The target is a band gap of 3.6 eV ± 0.1 eV. Among 13 crystals of space group Cm that contain nitrogen, candidates are calculated one by one using LDA (CP2K). Structural relaxation was performed with PBE before the property calculations.

Known values of mean atomic mass for all candidates are as follows.

| candidate | mean atomic mass (u) |
|---|---|
| Al3In4BN8 | 41.4 |
| YAlGa2N4 | 38.9 |
| Y2Al3GaN6 | 34.4 |
| YScN2 | 40.5 |
| Ti2VMoN4 | 37.3 |
| CrMo7N8 | 52.2 |
| Al3GaIn2N6 | 38.7 |
| YAl3In4N8 | 46.3 |
| AlGa3In3BN8 | 44.0 |
| Al5In3N8 | 37.0 |
| AlGa5PN5 | 39.7 |
| AlGa5P2N4 | 41.1 |
| ScAl3N4 | 22.7 |

For crystals of space group Cm that contain nitrogen, a smaller band gap is mostly found together with a higher mean atomic mass, according to earlier results. Candidates are chosen accordingly.

The first calculation, for YAl3In4N8, yields 0.9 eV.

The value falls short of the target. Y2Al3GaN6, whose mean atomic mass is lower at 34.4 u, is calculated next. It gives 1.9 eV.

The result is too low. Next is a crystal with a lower mean atomic mass: ScAl3N4, with 22.7 u. It gives 3.6 eV.

This is the crystal that was sought, and the search ends.